This section searches 9 crystals of space group I-4 for one with a band gap of 5.052 eV within 0.200 eV. Each candidate's band gap is calculated in turn with PBE, using CP2K 2026.2. Each structure had already been relaxed with PBEsol, and these calculations were performed on the resulting geometries.

The search is guided by the mean atomic mass, which is already known for all candidates:

| candidate | mean atomic mass (u) |
|---|---|
| BPSe4 | 60 |
| BPS4 | 28 |
| Al4AsP3O16 | 22 |
| AlGa4P5 | 46 |
| AlPO4 | 20 |
| BaCaW2O8 | 56 |
| GaInTe5 | 118 |
| ZrHf2SiO8 | 50 |
| BPO4 | 18 |

The choice is guided by earlier results for crystals of space group I-4, in which a higher mean atomic mass usually accompanies a smaller band gap.

Starting with BPO4 gives a band gap of 7.386 eV. This is too high, so a crystal with a higher mean atomic mass comes next: ZrHf2SiO8, whose mean atomic mass is 50 u. It gives 4.293 eV. Drawing a straight line through the two latest results gives a mean atomic mass of about 42 u. AlGa4P5, with 46 u, is the nearest of those remaining and gives 1.649 eV. AlGa4P5 does not follow the expected trend: its result is further from the target. The mean atomic mass alone is therefore not a reliable guide, and the search carries on. With the value below the target, a candidate with a lower mean atomic mass is needed, and Al4AsP3O16 (22 u) gives 4.918 eV. The answer is Al4AsP3O16, with 4.918 eV, found after four runs.